From 10 crystals that contain molybdenum, a crystal with an effective hole mass of 0.92 mₑ, within 0.01 mₑ, was sought. Each candidate was calculated individually with GLLB-SC in GPAW 26.7.0. These calculations were performed on structures previously relaxed with PBE+D3(BJ).

For each candidate, the band gap was already available from earlier calculations and is listed here.

```
candidate    structure  band gap (eV)
W2Mo2Te3Se5       P3m1            0.5
WMoTeS3         Pmn2_1            1.1
W2Mo2TeSe7        P3m1            1.0
Mo2TeSe3         P-3m1            0.7
W2Mo2TeSe6S       P3m1            0.5
W3MoSe8           Pmm2            1.3
MoTeSe           P-3m1            0.6
Mo2Se3S         P2_1/m            1.1
Mo2TeSe3          P3m1            0.9
WMoTeSe3          P2/m            1.1
```

Earlier results for crystals that contain molybdenum had shown a tendency for those with a larger band gap to have a smaller effective hole mass, and the search made use of this.

For W2Mo2TeSe6S, the first crystal calculated, the result was 1.22 mₑ.

Since the value exceeded the target, the next candidate had a larger band gap. This was W2Mo2TeSe7 (1.0 eV), which gave 1.46 mₑ.

With W2Mo2TeSe7, the value departed from the target, contrary to the guide. Since the band gap was evidently not the only influence, more candidates were tried. The next candidate, W3MoSe8, was chosen for its larger band gap of 1.3 eV, because the previous value was too high. It gave 0.92 mₑ.

This matched the target of 0.92 mₑ within the tolerance, so this crystal was the one being looked for.